Exercise: which of 14 crystals of space group P-6m2 has an elastic constant C11 of 598 GPa, within 20 GPa? The elastic constant C11 is calculated with PBE in the unnamed code, one candidate at a time.

From earlier calculations, the candidates have the following values of volume per atom.

| candidate | volume per atom (Å³) |
|---|---|
| Pd2BiAs | 20.63 |
| Ti6GaPb | 17.59 |
| CaZnO2 | 14.31 |
| Ru6WMo | 14.27 |
| Ti4SiGe | 15.47 |
| SiC | 11.08 |
| GaInCu2O4 | 12.80 |
| CuAuSn2 | 21.51 |
| CsBa2AsBr2 | 42.14 |
| Al4As2S3 | 20.13 |
| ZrTiInN | 16.10 |
| Al2InCuO4 | 11.20 |
| TaNb2N3 | 10.94 |
| Mg2TeSe | 23.84 |

Use the trend found earlier for crystals of space group P-6m2: a larger volume per atom mostly means a lower elastic constant C11.

Candidate 1 is GaInCu2O4, which gives 170 GPa. This is too low, so a crystal with a smaller volume per atom comes next: TaNb2N3, with a volume per atom of 10.94 Å³. It gives 588 GPa. Its value matches 598 GPa within the tolerance, so this is the crystal looked for.